For PtS2 (CdI2 type), we searched for the biaxial strain in the (10-10) plane that brings the volume per atom to 18.9 Å³, allowing a deviation of 0.1 Å³, using r2SCAN+D3(BJ) as implemented in the unnamed code. Runs are available at 0, +1, +2 and +3 % and at no other settings.

Our first calculation was done at 0 %. It yields 18.5 Å³. The value so far is too low. Since stretching a crystal usually gives it more volume, the next run moved to +2 %, which gave 19.1 Å³.

Following a straight line through the two most recent runs, we expect the target around +1.3 %. At +1 %, the nearest available setting, we obtain 18.8 Å³. The result falls within the tolerance, so this setting is the one we keep.

We list the complete sequence of runs below, from first to last.

| strain (%) | volume per atom (Å³) |
|---|---|
| 0 | 18.5 |
| 2 | 19.1 |
| 1 | 18.8 |